We want to know the biaxial strain in the (0001) plane at which MoC (P3m1) has a volume per atom of 11.845 Å³, to within 0.030 Å³. The runs below were done with PET-OMat-S in UPET. Calculations are available only at the following settings: -1.5, 0, +1.5 and +3 %.

Starting at +3 %, we obtain 12.267 Å³.
The value so far is too high. Since stretching a crystal usually gives it more volume, the next run moves to 0 %, which gives 11.945 Å³.
A straight line through the last two runs reaches the target at about −0.9 %. The nearest setting available is −1.5 %, which gives 11.781 Å³.
The search ends without a match. Between −1.5 % and 0 % the result crosses 11.845 Å³, yet both miss the tolerance. −1.5 % comes closest, giving 11.781 Å³. By linear interpolation, the target would be reached near −0.9 %.

For reference, all of these runs are collected in the following table, in the order they were carried out.

| strain (%) | volume per atom (Å³) |
|---|---|
| 3 | 12.267 |
| 0 | 11.945 |
| −1.5 | 11.781 |